Calculations with PBEsol in VASP were used to find at which biaxial strain in the (001) plane the minimum direct gap of SrTiO3 (cubic perovskite) came to 2.125 eV, within 0.006 eV. Calculations could be carried out only at 0, +1, +2 and +3 %.

A first calculation at 0 % yielded 2.167 eV. The value from the first run was too high, and that run had already used a setting at the limit of the range. This left settings on one side only. The run with +2 % gave 2.080 eV.

From the last two runs, a linear estimate placed the target at roughly +1.0 %. The nearest setting available was +1 %, which gave 2.122 eV. The target of 2.125 eV was thereby met within the tolerance, and the search ended after three runs.

The runs described above are listed below in the order in which they were made.

| strain (%) | minimum direct gap (eV) |
|---|---|
| 0 | 2.167 |
| 2 | 2.080 |
| 1 | 2.122 |